At what share of B replaced by In does the volume per atom of BN (zinc blende) come to 12.593 Å³, to within 0.500 Å³? I looked for it with PET-MAD-S 1.6, run in UPET. The runs are limited to 0, 25, 50, 75 and 100 %.

At 0 %, the first result is 5.856 Å³. Since the first run already used a setting at the end of the range, there was nowhere to go but back. Its value had been too low. I moved to 25 %. That run gives 8.049 Å³.

The linear estimate from the last two runs is about 77 %. I used 75 %, the closest setting, and got 12.411 Å³. That result meets the target within the tolerance. No further runs are needed.